This section searches 12 crystals of space group Pmmm that contain nitrogen for a shear modulus of 70.5 GPa within 1.0 GPa, calculating one candidate at a time with PET-OMat-S in UPET.

The following table lists the candidates together with their formation energy, taken from earlier calculations.

```
candidate    formation energy (eV/atom)
Y3Sc4InN8                        −1.551
YSc2GaN4                         −1.368
YSc2InN4                         −1.305
VCr3N4                           −0.591
Sc4GaInN6                        −1.229
Hf2RuWN4                         −0.729
Mn3Co3Ni2N2                      −0.121
Sc3GaN4                          −1.451
YSc2AlN4                         −1.618
Y3Sc4AlN8                        −1.691
Zr5CrN6                          −1.551
Hf2TiNbN4                        −1.587
```

In earlier results for crystals of space group Pmmm that contain nitrogen, the formation energy and the shear modulus mostly move in opposite directions, a higher formation energy corresponding to a lower shear modulus. This trend directs the search. For VCr3N4, the first candidate, the calculation gives 109.7 GPa. The result exceeds the target. The next candidate is therefore Mn3Co3Ni2N2, whose formation energy is higher at −0.121 eV/atom. Its result is 70.8 GPa. Since this crystal matches the target of 70.5 GPa, the search concludes with it.